Our task is to find, among 9 single layers, a crystal whose ionisation energy is 6.34 eV, within 0.07 eV. Each candidate is calculated in turn with HSEsol, using VASP. Before these calculations, the structures were relaxed with a different method, PBE.

Earlier calculations have already provided the band gap for all candidates. They are collected in the following table.

\begin{tabular}{lr}
\hline
candidate & band gap (eV) \\
\hline
HfNb2MoSe4S4 & 0.506 \\
WMoTe2Se2 & 1.685 \\
ZrHfSeS5 & 1.780 \\
PbBr2 & 3.531 \\
ZrHfSe2S2 & 1.223 \\
FePTe3 & 1.126 \\
Bi2Se3 & 1.373 \\
LaBiS2O & 1.316 \\
ZrHfSn4S12 & 1.820 \\
\hline
\end{tabular}

We let earlier results for single layers guide the choice. In those, a larger band gap mostly came with a higher ionisation energy.

Starting with WMoTe2Se2, we obtain 5.34 eV. Too low, then, and so the next candidate should have a larger band gap. We take PbBr2 (3.531 eV) and find 7.77 eV. The value lies above the target. Moving to a smaller band gap, we calculate ZrHfSn4S12, whose band gap is 1.820 eV, and get 7.35 eV. The result is above the target. We therefore try ZrHfSeS5, with a smaller band gap of 1.780 eV, and obtain 6.36 eV. This value is within the tolerance, so this crystal is the one we wanted.